At which share of S replaced by Se does the lattice parameter c of LiSbS2 (P2_1/m) come to 5.6508 Å, within 0.0100 Å? I settle this with PET-OMat-S calculations in UPET 0.3.1. I can run the calculations only at the following settings: 0, 25, 50 and 75 %.

I begin with a run at 50 % and obtain 5.8163 Å.

This is too high. With only one run, I cannot tell which way to go, so I try 0 % next. It gives 5.6543 Å. This is within the tolerance, so I stop here.